There are 12 films that contain sulfur to choose from. The target is an ionisation energy of 5.796 eV, with a tolerance of 0.080 eV. The candidates are calculated one after another with PBEsol in GPAW 26.7.0. Earlier calculations give the mean nearest-neighbour distance for every candidate. We collect them in the following table.

```
candidate	crystal structure	film	mean nearest-neighbour distance (Å)
Zn3BeSeS3(11-20)	P3m1	5.6 Å	2.2078
Zn2SeS(11-20)	R3m	3.9 Å	2.2773
ZnS(10-10)	wurtzite	16.4 Å	2.2862
CdZnS2(11-20)	P3m1	3.9 Å	2.2943
Sn2SeS(100)	Pmn2_1	6.2 Å	2.5554
NaS(11-20)	P6_3/mmc	11.2 Å	2.4656
AlInS3(11-20)	R3c	12.6 Å	2.3863
Cd2PbS3(100)	Imm2	4.2 Å	2.4816
GaCuSeS(010)	Cc	7.7 Å	2.2769
CaYAsS(110)	P4/mmm	8.5 Å	2.8105
AlAgSeS(010)	Cc	12.2 Å	2.3489
Na4Ag2S3(111)	–	11 Å, Ag at the surface	2.7487
```

Among films that contain sulfur, a larger mean nearest-neighbour distance mostly goes with a lower ionisation energy. This is known from earlier results. It helps us choose the next candidate.

1. For the first run, I chose Sn2SeS(100). Its calculated ionisation energy is 4.943 eV.
2. The value lies below the target. A crystal with a smaller mean nearest-neighbour distance is therefore next. This is AlAgSeS(010), at 2.3489 Å. The result is 5.806 eV.

The target of 5.796 eV is met within the tolerance. The search over crystals took two runs.